We want the pressure at which BN (zinc blende) has a lattice parameter a of 3.588 Å, to within 0.001 Å, and we find it with r2SCAN+D3(BJ) calculations in the unnamed plane-wave code. Results can be obtained for 0, 1.5, 3 and 4.5 GPa and nothing in between.

A first calculation at 0 GPa yields 3.601 Å. With the current value too high, we can use a simple physical fact. Pressure usually shortens the lattice parameters. Following this, the search moves to 3 GPa and obtains 3.592 Å. The linear estimate from the last two runs is about 4.3 GPa. The nearest setting to that is 4.5 GPa, and the run there gives 3.588 Å. That is within the tolerance, so the search ends here after three runs.

Here is the full list of runs, set out in the order in which they were made.

```
pressure (GPa)  a (Å)
0               3.601
3               3.592
4.5             3.588
```